Goal: a film height of 3.145 Å for TiSe2 (single layer), within 0.006 Å, by adjusting the biaxial strain in its plane. Calculations: PBEsol, VASP. I have -2, -1, 0, +1 and +2 % to choose from when setting up runs, and nothing in between.

At 0 % the result is 3.113 Å. That is too low, and one run does not show which way to go, so I tried +2 %. It gives 3.049 Å. Drawing a straight line through the last two results puts the target near -1.0 %. So next is -1 %, giving 3.144 Å. That meets the target: -1 %, with 3.144 Å, after three runs.